Screening crystals of four elements by band gap

This search goes through 12 crystals of four elements looking for a band gap of 3.4 eV within 0.1 eV. The band gap of each candidate comes from a separate HSE06 calculation in the unnamed plane-wave code. The table below lists the mean atomic mass of each candidate, which is already known.

```
candidate     structure  mean atomic mass (u)
Ba3ZnN2O         P4/mmm                  74.5
Ba3HfTi2O9        P-3m1                  55.3
In2Cu2Se3S           C2                  78.2
Sc2Ga2InN5         C2/m                  41.4
AlInCu2O4          P2/m                  41.6
Sr2NiCuSb2        P-6m2                  90.2
Ag2SnTe2Se       Cmc2_1                 111.4
MgZnC2N4           P2/m                  21.2
Ta3Nb3Co4Cu2     I4/mmm                  98.7
Ba2TaGaO6         Fm-3m                  62.1
AgAuPdSn2          P3m1                 129.7
Ca3ZrHf2N6         C2/m                  54.4
```

Previous results for crystals of four elements show band gap mostly decreasing as mean atomic mass increases, so the candidates are chosen with that in mind.

First up is Ca3ZrHf2N6. The calculation gives a band gap of 1.4 eV. We need to go up, so we try MgZnC2N4, whose mean atomic mass of 21.2 u is lower. The calculation gives 3.4 eV. The result lies within the tolerance, which makes this crystal the answer.